Calculations with PBEsol in the unnamed plane-wave code search 11 films that contain gallium for an ionisation energy of 4.6 eV, within 0.1 eV. One candidate is calculated at a time.

For each candidate, the band gap was calculated earlier. These values appear below.

```
candidate         crystal structure                   film  band gap (eV)
GaBSb2(11-20)                   R3m                  8.0 Å            0.3
GaInS3(11-20)                   R3c                 12.7 Å            1.4
Ga2O3(001)                     C2/m                 22.6 Å            1.1
AlGa2In3P6(100)                  C2                  6.0 Å            0.7
Sc4AlGaN6(010)                 C2/m                  9.2 Å            1.1
GaIn3P4(010)                     Cm                  4.1 Å            1.7
AlGa4InAs6(010)                  Cm                 18.2 Å            0.8
Ga4Sb2AsN(11-20)                  –  8 Å, N at the surface            0.3
GaInAs2(11-20)                 P3m1                 10.4 Å            1.0
Al4GaSb5(11-20)                 R3m                  4.3 Å            1.3
AlGaO3(010)                      Cc                 11.2 Å            3.0
```

Earlier results for films that contain gallium show that those with a larger band gap mostly have a higher ionisation energy. This trend guided the choice of candidates.

The first calculation, for AlGa4InAs6(010), gives 5.0 eV. The result is too high. The next crystal, AlGa2In3P6(100), has a smaller band gap of 0.7 eV. It yields 5.5 eV. AlGa2In3P6(100) does not follow the rule of thumb. Its result lies further from the target. Other factors besides the band gap play a part. The search continues. Since the value lies above the target, I choose a crystal with a smaller band gap. This is GaBSb2(11-20) (0.3 eV), which gives 4.7 eV. This crystal is the one sought. The search needed three runs in total.